Here, 12 crystals of two elements are candidates, and the task is to find one whose mean nearest-neighbour distance is 2.161 Å, within 0.040 Å. Mean nearest-neighbour distance is calculated for each in turn with AM05 in SIESTA 5.4.2. For every candidate, the mean atomic mass is known in advance:

```
candidate   structure  mean atomic mass (u)
SrBr2          rutile                    82
Cu5Sn             R32                    73
CdTe        rock salt                   120
NiCu3            Cmmm                    62
CdAu        CsCl type                   155
AlSb             Pa-3                    74
NiP         NiAs type                    45
InTe        rock salt                   121
Al2O3            C2/m                    20
ScN          P6_3/mmc                    29
WMo3             P2/m                   118
InAg3      Cu3Au type                   110
```

In earlier results for crystals of two elements, crystals with a higher mean atomic mass mostly show a larger mean nearest-neighbour distance, and the candidates are chosen accordingly.

The search begins with SrBr2, which gives 3.056 Å. Too high. Next comes ScN, whose mean atomic mass is lower at 29 u, and it gives 2.137 Å. This is within the tolerance of the target, so this crystal is the one sought.